This search looks for a Young's modulus of 272.1 GPa, within 8.0 GPa, among 12 crystals of space group I-4m2. Each candidate is calculated in turn, using LDA in CP2K 2026.2. Earlier calculations provide the volume per atom for all candidates, as listed here.

| candidate | volume per atom (Å³) |
|---|---|
| In3As2P | 26.7 |
| Ge4Sn | 24.0 |
| Zn2CdSeS2 | 21.5 |
| B3SbAs2 | 14.6 |
| Al3SbAs2 | 24.2 |
| Al2InAs3 | 24.0 |
| In2BSb3 | 27.7 |
| AlIn2Sb2P | 28.8 |
| Hg5TeSe4 | 29.3 |
| Si2PbC3 | 12.1 |
| Al2GaAs2P | 21.5 |
| Al2InAsP2 | 22.3 |

In earlier results for crystals of space group I-4m2, the volume per atom and the Young's modulus mostly move in opposite directions. A larger volume per atom points to a lower Young's modulus. This guides the search.

First candidate: Al3SbAs2. Result: 96.9 GPa.

This is too low. So a crystal with a smaller volume per atom is next: B3SbAs2, with 14.6 Å³. It gives 269.1 GPa.

This crystal is the match. The search took two runs.